Task: find which of 13 crystals of two elements has a Fermi velocity of 7.475 ×10⁵ m/s, within 0.300 ×10⁵ m/s. The Fermi velocity is calculated for one candidate at a time with r2SCAN+SOC in VASP. The crystal structures were relaxed with PBEsol beforehand. The table below gives the mean atomic mass of every candidate, known in advance.

| candidate | mean atomic mass (u) |
|---|---|
| LuTe (zinc blende) | 151.3 |
| AgMo3 (P4/mmm) | 98.9 |
| Si2Sn (P6/mmm) | 58.3 |
| Si2Sn (I4/mmm) | 58.3 |
| LiBi (P4/mmm) | 108.0 |
| PdIr (R-3m) | 149.3 |
| TaC (zinc blende) | 96.5 |
| Cd2Pt (antifluorite) | 140.0 |
| LuTe (rock salt) | 151.3 |
| TaGe (zinc blende) | 126.8 |
| LuHg (CsCl type) | 187.8 |
| LuTe (WC type) | 151.3 |
| LuAu (CsCl type) | 186.0 |

Earlier results for crystals of two elements show that those with a higher mean atomic mass mostly have a lower Fermi velocity. This guides the choice of candidates.

Run 1: Cd2Pt, 10.627 ×10⁵ m/s. This is too high, so a crystal with a higher mean atomic mass is next: LuAu, with 186.0 u. It gives 7.382 ×10⁵ m/s. The value agrees with 7.475 ×10⁵ m/s within tolerance, which identifies this crystal as the one being searched for.